The search looked for a maximum atomic spin moment of 3.81 μB, within 0.09 μB, among 9 films that contain rhodium. Each candidate was calculated in turn in SIESTA at the LDA level. The geometries used here came from an earlier relaxation with PBEsol.

The following table lists the density of states near the Fermi level of every candidate, as obtained in earlier calculations.

| candidate | crystal structure | film | DOS within 0.2 eV of the Fermi level (states/eV per atom) |
|---|---|---|---|
| FeRh(110) | – | 10 Å, Fe at the surface | 0.968 |
| CoRh(001) | – | 8 Å, Co at the surface | 1.650 |
| AlCo2Rh(110) | Pmmm | 4.2 Å | 1.065 |
| VNi3Rh5(100) | – | 8 Å, Ni at the surface | 1.582 |
| NiPtRh(0001) | – | 13 Å, Rh at the surface | 1.578 |
| Co3RhRu2(100) | – | 9 Å, Rh at the surface | 1.502 |
| MnRh2Sn(110) | Heusler | 4.4 Å | 0.750 |
| Zr2Fe3Rh5(110) | – | 10 Å, Zr at the surface | 1.059 |
| Al2Fe3Rh5(110) | – | 10 Å, Al at the surface | 0.834 |

For films that contain rhodium, earlier results indicated that the maximum atomic spin moment was mostly smaller where the density of states near the Fermi level was higher. This rule guided the search.

AlCo2Rh(110) was calculated first. Its maximum atomic spin moment was 1.50 μB. Too low. The search moved to a lower density of states near the Fermi level and chose MnRh2Sn(110), at 0.750 states/eV per atom, which gave 3.79 μB. This was the crystal sought, and the search ended after two runs.